Using PBE in CP2K, we calculate the electron affinity of 15 films that contain magnesium one at a time until one lies within 0.08 eV of 2.23 eV. The geometries used here come from earlier relaxations with PBEsol. Earlier calculations give the band gap for every candidate. These values are collected in the following table.

| candidate | crystal structure | film | band gap (eV) |
|---|---|---|---|
| Mg4SiGe(11-20) | R-3m | 4.5 Å | 0.452 |
| MgZnCdO3(010) | Cm | 10.0 Å | 1.285 |
| Mg2SnS3(010) | Immm | 5.5 Å | 2.149 |
| MgSiO3(100) | Pnma | 7.4 Å | 3.379 |
| MgAlInO4(11-20) | R3m | 8.2 Å | 1.933 |
| Mg2Pt3O8(0001) | R-3m | 4.8 Å | 1.669 |
| MgSiN2(11-20) | P3m1 | 6.2 Å | 1.932 |
| MgTiO3(0001) | R-3 | 13.9 Å | 3.590 |
| Mg3ZnO4(110) | P4/mmm | 6.3 Å | 2.324 |
| MgZr2O5(001) | Cmcm | 15.6 Å | 3.902 |
| CaMgSi(001) | Pnma | 8.2 Å | 0.223 |
| Mg3Zn2HgO6(100) | C2 | 14.7 Å | 1.208 |
| Mg3Zn2O5(110) | I4/mmm | 6.4 Å | 2.151 |
| CaMgTe2(11-20) | P3m1 | 4.7 Å | 2.225 |
| Mg2AsI(11-20) | P3m1 | 8.2 Å | 1.240 |

The search is guided by earlier results for films that contain magnesium: where the band gap is larger, the electron affinity is mostly smaller.

We start with CaMgTe2(11-20) and obtain an electron affinity of 2.67 eV. This is too high, so the next candidate has a larger band gap: Mg3ZnO4(110), with 2.324 eV. It gives 2.50 eV. The value is too high. MgSiO3(100), with a larger band gap of 3.379 eV, comes next and gives 3.17 eV. With MgSiO3(100) the result got worse, contrary to the rule of thumb. This shows that the band gap is only a rough guide. We continue. We need a lower value and therefore a larger band gap. The next candidate, MgZr2O5(001) (3.902 eV), yields 1.48 eV. The last two results, joined by a straight line, point to a band gap near 3.670 eV. Running MgTiO3(0001), whose band gap of 3.590 eV is the nearest among those left, gives 2.28 eV. The result matches the target of 2.23 eV, so this is the crystal sought. The search ends after five runs.